## Finding the share of Pd replaced by Ir that gives Pd (fcc) a chosen transverse speed of sound

At what share of Pd replaced by Ir does the transverse speed of sound of Pd (fcc) reach 3.148 km/s, to within 0.100 km/s? We answer this with calculations using PET-OMAD-S in UPET 0.3.1. The choice is restricted to 0, 25, 50, 75 and 100 %, since these are the only settings at which a run can be made.

The search opens with a run at 100 %, which gives 3.382 km/s. Starting at an end of the range gave a value that was too high. That leaves a single direction to search in, and the next choice is 50 %. It yields 2.698 km/s.

A linear estimate from the last two runs puts the target near 83 %. The nearest setting we can use is 75 %, and it gives 2.861 km/s. The target of 3.148 km/s lies between the results for 75 % and 100 %, two neighbouring settings, but neither result is within the tolerance. The closer of the two is 100 %, with 3.382 km/s. A straight line between the two results reaches the target at about 89 %.